This section searches 12 crystals that contain palladium for a crystal with a mean nearest-neighbour distance of 2.84 Å, to within 0.02 Å. Each candidate in turn is calculated in VASP with rev-vdW-DF2. Already available for all candidates is the mean atomic mass, listed in the following table.

```
candidate,structure,mean atomic mass (u)
PdReSe2S2,P3m1,85.8
PdGeS3,C2/m,55.0
ZrPdTe4,P2/m,118.0
PdBrCl,P2/c,73.9
CuPd,CsCl type,85.0
PdTe2,Pbca,120.5
HfPdS4,P2/m,68.9
PdGeO3,C2/m,45.4
TiNb2PdSi4,Pm,56.6
PdSe2,P6_3/mmc,88.1
NiPd3,Cu3Au type,94.5
InAuPd2,P4/mmm,131.2
```

In the search that follows, one guide is the trend seen earlier for crystals that contain palladium: where the mean atomic mass is higher, the mean nearest-neighbour distance is mostly larger as well.

1. The first candidate is CuPd, whose mean nearest-neighbour distance comes out at 2.59 Å.
2. This is too low, so a crystal with a higher mean atomic mass comes next: ZrPdTe4, with 118.0 u. It gives 2.80 Å.
3. A straight line through the last two results puts the target at a mean atomic mass of about 124.3 u. Of the crystals left, PdTe2 comes nearest, at 120.5 u, and gives 2.74 Å.
4. The result for PdTe2 moved away from the target, against the rule of thumb, so the mean atomic mass is evidently not all that counts. The search therefore continues. Since the value falls short of the target, the search moves to InAuPd2, whose mean atomic mass of 131.2 u is higher. Its result is 2.84 Å.

That matches the target of 2.84 Å within the tolerance, so this is the crystal that was looked for.